Which pressure gives Al3B5N8 (Pmm2) a band gap of 3.298 eV, within 0.020 eV? To find out, we ran r2SCAN calculations in GPAW 26.7.0 at several settings. Structural relaxation had been done separately, with rev-vdW-DF2, prior to the calculations reported here. We were able to run the calculations at 0, 1, 2 and 3 GPa, and at no other settings.

At 3 GPa, the starting point, the result is 3.417 eV.

Since the value from the first run is too high and that run already used the end of the range, every remaining candidate lies on one side. The next candidate, 1 GPa, gives 3.252 eV.

Based on a linear estimate through the last two runs, the target should lie at about 1.6 GPa. At 2 GPa, the nearest available setting, the result is 3.338 eV.

The search ends without a setting inside the tolerance. The target of 3.298 eV falls between the results for 1 GPa and 2 GPa, which are adjacent among the available settings, yet both miss it. 2 GPa comes closest, with 3.338 eV. Interpolating linearly between the two gives an estimate of about 1.5 GPa.

The table below lists all runs described above, in the order in which they were made.

```
pressure (GPa)	band gap (eV)
3	3.417
1	3.252
2	3.338
```